In this search, the setting that changes is the biaxial strain in the (0001) plane, and the goal is a minimum optical phonon frequency of 109 cm⁻¹ for SrRu2O6 (P-31m), within 1 cm⁻¹. All runs use r2SCAN in the unnamed plane-wave code. It helps to keep in mind that the calculations cover just -4.5, -3, -1.5 and 0 %, and nothing beyond these settings.

A first calculation at -4.5 % yields 116 cm⁻¹.

The first run already used a setting at one end of the available range, and its result came out too high. That leaves only settings on one side to try, so the next run uses -3 %. It gives 109 cm⁻¹.

With this, the target of 109 cm⁻¹ is met within the tolerance, and no further runs are needed.